At which pressure does WMoO6 (Amm2) have a maximum zone-centre phonon frequency without LO shift of 957.4 cm⁻¹? A deviation of up to 2.0 cm⁻¹ is accepted. The search uses PBE calculations run in VASP 6.6.1. Calculations can be performed at 0, 1.5, 3, 4.5 and 6 GPa and at no other setting.

Run 1: 4.5 GPa. Result: 973.0 cm⁻¹. The value is too high. A single run cannot show the direction. So a second run is made at 6 GPa, giving 982.5 cm⁻¹. By a straight line through the last two points, the target lies near 2.0 GPa. 1.5 GPa is the nearest setting available. It yields 953.9 cm⁻¹. One result is above the target and one below, at 1.5 GPa and 4.5 GPa. The next setting, 3 GPa, lies between them. It gives 963.4 cm⁻¹. The search ends without a match. The target, 957.4 cm⁻¹, falls between the results for 1.5 GPa and 3 GPa. These two settings are adjacent. Neither lies within the tolerance. The best result is 953.9 cm⁻¹, obtained with 1.5 GPa. Interpolating linearly gives about 2.1 GPa.